We have 9 crystals that contain titanium and want one whose density of states near the Fermi level is 0.959 states/eV per atom, give or take 0.030 states/eV per atom. We calculate the density of states near the Fermi level for one candidate after another with r2SCAN in VASP. Earlier calculations already give the mean nearest-neighbour distance of each candidate, so we list them here.

| candidate | mean nearest-neighbour distance (Å) |
|---|---|
| TiTaC2 (R-3m) | 2.1979 |
| TiPd (P4/nmm) | 2.6136 |
| TiMo (Cmme) | 2.6714 |
| TiOsSb (P31m) | 2.5524 |
| ZrTi2C3 (P-3m1) | 2.2189 |
| Hf2Ti2NbC5 (Imm2) | 2.2146 |
| TiTaMo2Si4 (Pmm2) | 2.5537 |
| TiNb4N5 (C2/m) | 2.1525 |
| Ti3GeSnC3 (P4/mmm) | 2.2669 |

For crystals that contain titanium, earlier results tell us something useful: when the mean nearest-neighbour distance is larger, the density of states near the Fermi level is mostly higher too. So we let the mean nearest-neighbour distance steer the search.

We try TiTaMo2Si4 first and find 0.436 states/eV per atom. That lands too low. We choose TiMo, which has a larger mean nearest-neighbour distance of 2.6714 Å, and get 1.303 states/eV per atom. A straight line through the last two results aims at a mean nearest-neighbour distance near 2.6247 Å. So we run TiPd, whose mean nearest-neighbour distance of 2.6136 Å is the closest left, and get 0.974 states/eV per atom. This crystal meets 0.959 states/eV per atom, and we need to look no further.